### Pressure as a means of setting the mean nearest-neighbour distance of SiGe (P-6m2)

For SiGe (P-6m2), the question is which pressure brings the mean nearest-neighbour distance to 2.394 Å, within 0.001 Å. This is answered by calculations with SCAN in VASP 6.6.1. Runs are limited to 0, 0.5, 1, 1.5 and 2 GPa, and no intermediate settings are available.

A first calculation is made at 2 GPa and gives 2.379 Å. Physically, pressure usually brings the atoms closer together. As the value so far is too low, the next run was made with 1.5 GPa, which yields 2.383 Å. A straight line through the last two runs reaches the target at about 0.12 GPa. The nearest available setting is 0 GPa, which gives 2.396 Å. The target is bracketed by the runs at 0 GPa and 1.5 GPa. A calculation at 1 GPa, in between, yields 2.387 Å. With the target between the values at 0 GPa and 1 GPa, the next setting is 0.5 GPa, lying between them. The result is 2.391 Å. The settings 0 GPa and 0.5 GPa are neighbours, and their results bracket the target of 2.394 Å. Neither result is within the tolerance, so no setting satisfies the search. The best available is 0 GPa, which gives 2.396 Å, while a linear estimate places the target at about 0.20 GPa.

All runs mentioned in this section appear in the table that follows, arranged in the order of their execution.

\begin{tabular}{lr}
\hline
pressure (GPa) & mean nearest-neighbour distance (Å) \\
\hline
2 & 2.379 \\
1.5 & 2.383 \\
0 & 2.396 \\
1 & 2.387 \\
0.5 & 2.391 \\
\hline
\end{tabular}